# Finding the biaxial strain in the (0001) plane that gives Zr2CN (R-3m) the wanted Fermi velocity

I ran PBE in VASP 6.6.1 to find the biaxial strain in the (0001) plane at which Zr2CN (R-3m) reaches a Fermi velocity of 7.932 ×10⁵ m/s. The tolerance was 0.007 ×10⁵ m/s. At the moment the only settings I can compute are 0, +0.5, +1 and +1.5 %.

Starting at 0 %, I got 8.060 ×10⁵ m/s. Since the first run already used a setting at the end of the range, there was nowhere to go but back. Its value had been too high. I moved to +1 %. That run gives 7.984 ×10⁵ m/s.

A linear estimate through the last two runs points to about +1.68 %. +1.5 % is the nearest setting available, and it gives 7.930 ×10⁵ m/s. That is close enough to the target of 7.932 ×10⁵ m/s, and I stopped there.